### Screening crystals that contain indium for a target bulk modulus

Among 10 crystals that contain indium, one with a bulk modulus of 51.7 GPa, within 4.0 GPa, is sought. Each candidate gets its own PET-OMat-S calculation in UPET 0.3.1. Known mean nearest-neighbour distance of the candidates, taken from earlier calculations:

```
candidate   structure  mean nearest-neighbour distance (Å)
In2NiSnO6       P-6m2                               2.0428
In4Ni          I4_1/a                               2.6953
InAu2Pd          Pmmm                               2.9176
YScIn2N4        I-4m2                               2.2860
AlIn2SbAs2         Cm                               2.5943
AlGaIn3Sb5         P1                               2.7497
K6InAs3        P2_1/m                               3.0909
In7As2P3N2       Imm2                               2.4527
In2Ni2Pd         P3m1                               2.5605
LiIn2Rh       Heusler                               2.8259
```

In crystals that contain indium, mean nearest-neighbour distance is a useful guide, since earlier results mostly pair a larger mean nearest-neighbour distance with a lower bulk modulus.

1. First candidate: In7As2P3N2, with a bulk modulus of 65.2 GPa.
2. That is too high, so the next candidate should have a larger mean nearest-neighbour distance: AlIn2SbAs2, with 2.5943 Å, which gives 48.5 GPa.

That matches the target of 51.7 GPa within the tolerance. Search done after two runs.